A prescribed uniaxial stress for VPt2Te2Se4 (C2/m) and the strain along [010] under uniaxial stress required to reach it

Calculations with PBE+D3(BJ), performed with GPAW 26.7.0, are used to establish at which strain along [010] under uniaxial stress the uniaxial stress of VPt2Te2Se4 (C2/m) comes to 1.009 GPa within 0.100 GPa. The settings open to calculation are restricted to -1.6, -0.8, +0.8 and +1.6 %.

At +1.6 %, the first run yields 1.288 GPa. Because the current result is too high and more stretching needs more tensile stress, the search proceeds to +0.8 %. The value found there is 0.644 GPa. Although the results for the neighbouring settings +0.8 % and +1.6 % lie on either side of the target of 1.009 GPa, both fall outside the tolerance. The best available result is therefore that for +1.6 %, namely 1.288 GPa. If the result is assumed to vary linearly between +0.8 % and +1.6 %, the target corresponds to about +1.25 %.